At what strain along [0001] under uniaxial stress does the density of AlBAs2 (R3m) equal 4.22 g/cm³ to within 0.01 g/cm³? This is determined by PET-OMAD-S calculations in UPET 0.3.1. Calculations are available only at the following settings: -1.5, 0, +1.5 and +3 %.

Run 1: at 0 %, result 4.29 g/cm³. The current result is too high, and stretching a crystal usually lowers its density. The search therefore moves to +3 %. Result: 4.22 g/cm³. The deviation from 4.22 g/cm³ is within the tolerance. The search is complete after two runs.